## Search among crystals that contain rubidium for a target band gap

This section records a search among 11 crystals that contain rubidium for one with a band gap of 1.473 eV, within 0.080 eV. Each candidate was calculated in turn with LDA in SIESTA 5.4.2. All calculations start from structures that I relaxed earlier with r2SCAN. The known mean atomic mass of the candidates is as follows.

```
candidate     structure  mean atomic mass (u)
CsRbPdBr3Cl3         C2                    75
RbKNb2O6         P4/mmm                    41
RbHf2GaO6        P4/mmm                    61
CsRbAgSbCl6       F-43m                    66
Rb3LiO2           Pn-3m                    49
Rb4SiO4             P-1                    48
Rb2PtI6           Fm-3m                   125
CsRbPdBr6         F-43m                    89
CsRbAgBiCl6       F-43m                    75
Rb2NaAlF6         Fm-3m                    33
CsRbPdBrCl5        Imm2                    65
```

For crystals that contain rubidium, earlier results indicate that a higher mean atomic mass mostly goes with a smaller value of band gap, and I chose the candidates with this in mind.

The first candidate is CsRbPdBr6, and its band gap comes out as 0.360 eV. Too low, so I looked for a lower mean atomic mass and took CsRbPdBr3Cl3 (75 u). The result is 0.407 eV. The result lies below the target, so the next candidate was RbHf2GaO6, with a lower mean atomic mass of 61 u. Its result is 1.523 eV. This crystal meets the target of 1.473 eV, and I ended the search here.